### A worked search: the change in volume per atom of cadmium-doped crystals

Which of 17 cadmium-doped crystals had a change in volume per atom of 1.48 %, within 0.07 %? To find out, we calculated the change in volume per atom of one candidate at a time, using r2SCAN in VASP.

For each candidate, the distance to the site's neighbours was available from earlier calculations, and we gathered these values into the table below.

| candidate | crystal structure | defect | mean distance to neighbours (Å) |
|---|---|---|---|
| In3Ag3Hg2Te8 | P-4 | Cd-doped, cell of 32 atoms | 2.8341 |
| ZnSiAs2 | I-42d | Cd-doped, cell of 32 atoms | 2.5839 |
| Cu2ZnSnS4 | I-42m | Cd-doped, cell of 32 atoms | 2.5187 |
| LaZnHg2 | Heusler | Cd-doped, cell of 32 atoms | 3.1787 |
| Li2Mg2BiAs | P-4m2 | Cd-doped, cell of 24 atoms | 3.0615 |
| NaSn5 | P-42_1m | Cd-doped, cell of 24 atoms | 3.6125 |
| SrMg2Sb2 | P-3m1 | Cd-doped, cell of 30 atoms | 2.9141 |
| CsAl3 | I-4m2 | Cd-doped, cell of 24 atoms | 2.7162 |
| ZnSnO3 | R3c | Cd-doped, cell of 40 atoms | 2.1581 |
| GaInAsN | P3m1 | Cd-doped, cell of 36 atoms | 2.3553 |
| Ag3SO4F | P-43m | Cd-doped, cell of 36 atoms | 2.3322 |
| Ga2InSb2As | I-4m2 | Cd-doped, cell of 30 atoms | 2.7522 |
| NbN | NiAs type | Cd-doped, cell of 36 atoms | 2.3335 |
| TiSb2 | I4/mcm | Cd-doped, cell of 24 atoms | 3.0150 |
| Au2P3 | C2/m | Cd-doped, cell of 30 atoms | 2.4964 |
| AlPd | CsCl type | Cd-doped, cell of 32 atoms | 2.7649 |
| CaTaAlO5 | C2/c | Cd-doped, cell of 32 atoms | 2.1052 |

Our choice was guided by earlier results for cadmium-doped crystals. In those, a larger distance to the site's neighbours had mostly come with a smaller change in volume per atom. As the first candidate we took Cd-doped Ag3SO4F. The result was 0.79 %. We were below the target. Following the rule of thumb, we tried Cd-doped CaTaAlO5, whose distance to the site's neighbours of 2.1052 Å is smaller. The result was 3.86 %. Too high. We moved to a crystal with a larger distance to the site's neighbours and chose Cd-doped ZnSnO3, at 2.1581 Å. Its result was 1.49 %. Since this matched the target of 1.48 % closely enough, we had found the crystal we wanted.